Our goal is a crystal with a mean nearest-neighbour distance of 1.9909 Å, within 0.0300 Å, chosen from 13 crystals of three elements. The calculations use PBEsol in VASP, and we run them for one candidate at a time.

The table below lists the mean atomic mass of each candidate, which is already known:

| candidate | structure | mean atomic mass (u) |
|---|---|---|
| ZrSn3O8 | Cm | 48 |
| SiSn4Pb3 | Cm | 141 |
| LaPdSn | half-Heusler | 121 |
| Mn2Au3Ir3 | P-4m2 | 160 |
| ZrGe2O6 | C222 | 37 |
| HfSn3O8 | I-42m | 55 |
| ZnGeAs2 | P-4m2 | 72 |
| Cu2SeO | P3m1 | 56 |
| Al3CoIr2 | P-3m1 | 87 |
| Al2CuIr | P4mm | 77 |
| TaNb3Fe12 | Im-3m | 71 |
| TaGaO4 | P2/c | 52 |
| ZrNb7N8 | P2/m | 53 |

Earlier results for crystals of three elements show that those with a higher mean atomic mass mostly have a larger mean nearest-neighbour distance as well. We can use this to guide our choice among the candidates.

We start with LaPdSn, whose mean nearest-neighbour distance comes out as 2.9335 Å. To bring the value down, a crystal with a lower mean atomic mass is needed. ZrGe2O6, with a mean atomic mass of 37 u, gives 1.7628 Å. Joining the last two results with a straight line points to a mean atomic mass near 53 u. We choose ZrNb7N8, whose mean atomic mass of 53 u is closest, and get 2.1653 Å. If we draw a straight line through the last two results, it reaches the target at a mean atomic mass of roughly 46 u. The closest remaining candidate is ZrSn3O8 (48 u), which gives 1.9976 Å. We can stop here: this crystal meets the target of 1.9909 Å.